The aim is to identify which of 12 crystals that contain zirconium has a density of 11.8 g/cm³ within 0.3 g/cm³. Candidates are calculated one after another with SevenNet-l3i5 in SevenNet. Before the search, the mean atomic mass of each candidate is already available, as shown in the following table.

```
candidate             mean atomic mass (u)
Zr3Hf3Al6C10 (P-3m1)                    50
ZrHf2Pb3O9 (P4/mmm)                     81
Ba3Zr2SnO9 (P-3m1)                      57
ZrHf2SnO8 (R3m)                         58
CaZrNbPbO6 (F-43m)                      53
ZrHf3N4 (R-3m)                          85
ZrTiO4 (I-4m2)                          34
ZrTi3Si4 (Pm)                           43
ZrW3C4 (R-3m)                           86
ZrO2 (I4_1/amd)                         41
Zr3HfTi2N6 (P-3m1)                      53
Zr3HfNbN5 (Imm2)                        62
```

In earlier results for crystals that contain zirconium, the density is mostly higher when the mean atomic mass is higher. The selection of candidates is based on this. For ZrO2, the first candidate, the calculated density is 4.6 g/cm³. A higher mean atomic mass is sought in the next candidate because the last result lies below the target. This leads to ZrHf3N4, with 85 u, which gives 12.0 g/cm³. Since 12.0 g/cm³, obtained for ZrHf3N4, is within the accepted tolerance, ZrHf3N4 is taken as the result of the search.